## Band gap of PbS (rock salt) as a function of strain along [001] under uniaxial stress

The goal is the strain along [001] under uniaxial stress at which PbS (rock salt) has a band gap of 0.980 eV, to within 0.008 eV. Runs use GLLB-SC in GPAW. All calculations start from structures relaxed with PBEsol. Runs are restricted to -1.5, -0.75, 0, +0.75 and +1.5 %, and no other settings can be requested.

The first run, at 0 %, gives 0.943 eV.

Too low, but one run alone gives no direction. A second run at +1.5 % gives 1.007 eV.

A straight line through the two latest runs hits the target near +0.87 %, so the next run is at +0.75 %. It gives 0.978 eV.

This matches the target of 0.980 eV within tolerance. The search stops after three runs.

The table below lists all runs described above, in the order in which they were made.

```
strain (%)  band gap (eV)
0                   0.943
1.5                 1.007
0.75                0.978
```